### Screening crystals of two elements by minimum direct gap

Target: a minimum direct gap of 5.42 eV, within 0.20 eV. Candidates: 11 crystals of two elements. Each is calculated with mBJ in VASP, one at a time. The geometries used here come from a prior PBE relaxation.

The candidates and their known mean atomic mass are listed here.

```
candidate,structure,mean atomic mass (u)
Ga2O3,R-3c,37.5
GaSb,zinc blende,95.7
Ga2O3,P-3m1,37.5
Si3N4,I-43d,20.0
HfSe2,P4_2/nmc,112.1
Si3N4,P6_3/m,20.0
Cs2Se,P6_3/mmc,114.9
Ga2O3,C2/m,37.5
Ta2O5,C2/c,63.1
MgTe,zinc blende,76.0
ZrSe2,P4_2/nmc,83.1
```

Earlier results for crystals of two elements show that those with a higher mean atomic mass mostly have a smaller minimum direct gap. This guides the choice.

The first candidate is ZrSe2. Its minimum direct gap comes out at 0.97 eV. This is too low. A crystal with a lower mean atomic mass is next: Si3N4 (I-43d), with 20.0 u. It gives 5.52 eV. This crystal matches the target. No further candidates are needed.